Using PBEsol in SIESTA 5.4.2, we look for the biaxial strain in the (0001) plane that brings the Fermi velocity of CoNi3 (R-3m) to 2.939 ×10⁵ m/s, allowing a tolerance of 0.020 ×10⁵ m/s. Calculations are available only at the following settings: -1.5, 0, +1.5 and +3 %.

The search opens with a run at -1.5 %, which gives 3.062 ×10⁵ m/s. Starting from an end setting, the search obtained a value above the target, so only settings on the opposite side remain under consideration. Of these, +1.5 % is taken next and gives 2.833 ×10⁵ m/s.

The last two runs, joined by a straight line, point to roughly +0.1 %. At 0 %, the closest setting available, the value is 2.949 ×10⁵ m/s. With the result now inside the tolerance, the search ends. It required three runs in all.